The goal is a minimum direct gap of 1.364 eV for Sb2Se3 (Pnma), with a tolerance of 0.007 eV. We vary the biaxial strain in the (010) plane and calculate each case with HSE06+D3 in VASP 6.6.1. The available settings are limited to -3, -2, -1 and 0 %. Other settings cannot be computed.

A first calculation at 0 % gives 1.461 eV.
The first setting tried was the outermost one available. The value it produced was too high. Only one direction is left open. The next run uses -2 % and returns 1.369 eV.
The run at -2 % gives 1.369 eV, which is close enough to 1.364 eV. The search ends after two runs.